## Which of the crystals of three elements comes closest to the wanted volume per atom

We want to find, among 13 crystals of three elements, one whose volume per atom is 10.90 Å³ to within 1.00 Å³. Each candidate is calculated in turn with PET-OMat-S+D3(BJ) in UPET.

The following table lists the mean atomic mass of all candidates, which is already available.

```
candidate         structure  mean atomic mass (u)
SbAsSe3                Pnma                    87
GaInSe2                 R3m                    86
ZnAl2Se4             spinel                    62
BaZrO3     cubic perovskite                    55
Li2TiO3                C2/c                    18
MgCdTe2              Pmn2_1                    98
HgICl                 P-4m2                   121
HfNiSn         half-Heusler                   119
MgCd2Se3             P6_3mc                    81
Ga4As3P               P-43m                    67
CaZrS3                 Pnma                    45
LaAlO3               I4/mcm                    43
Al6WO12                 R-3                    28
```

Since earlier results for crystals of three elements show that those with a higher mean atomic mass mostly have a larger volume per atom, we let the mean atomic mass guide which candidate comes next.

The first candidate is HgICl, and its volume per atom comes out as 33.95 Å³.

Because the result is too high, we choose Al6WO12 next, whose mean atomic mass of 28 u is lower. Its value is 9.20 Å³.

Fitting a straight line through the two most recent results gives a mean atomic mass of about 34 u, and the nearest remaining candidate, LaAlO3 at 43 u, yields 10.89 Å³.

Since the result agrees with the target value, 10.90 Å³, within the tolerance, this is the crystal we wanted.